The question was which of 11 crystals that contain titanium had a density of states near the Fermi level of 0.418 states/eV per atom, within 0.020 states/eV per atom. We calculated the density of states near the Fermi level one candidate at a time, with PBEsol in VASP. Each candidate had a volume per atom from previous calculations. These values are listed below.

| candidate | volume per atom (Å³) |
|---|---|
| TiCo2Ag (P4/mmm) | 12.63 |
| ZrTiNiSi3 (Amm2) | 14.78 |
| Sr2TiMoO6 (I4/m) | 12.09 |
| TiCu7 (P-6m2) | 11.98 |
| Ti2N (I4_1/amd) | 12.34 |
| TiNbAl5Cu (P4/mmm) | 15.34 |
| TiTa4N5 (P-6m2) | 10.45 |
| TiNb2N3 (P-3m1) | 10.10 |
| Ti2Al2Cu (R3m) | 15.48 |
| TiTaN2 (P-6m2) | 10.13 |
| Ti2GaB (P6_3/mmc) | 14.38 |

We relied on a trend seen in crystals that contain titanium. Where the volume per atom was larger, the density of states near the Fermi level was mostly higher too. The next candidate was picked on that basis. We started with Ti2GaB. It gave 0.663 states/eV per atom. This was too high. We picked TiCu7, with a smaller volume per atom of 11.98 Å³. The result was 0.535 states/eV per atom. Too high. The next candidate needed a smaller volume per atom. TiTaN2 had 10.13 Å³ and gave 0.638 states/eV per atom. The result for TiTaN2 moved away from the target. This went against the rule of thumb. So volume per atom was not all that counted. The search went on. With the result above the target, I move to TiNb2N3, whose volume per atom of 10.10 Å³ is smaller. The calculation gives 0.427 states/eV per atom. This was the one. It met the target of 0.418 states/eV per atom, and the search ended after four runs.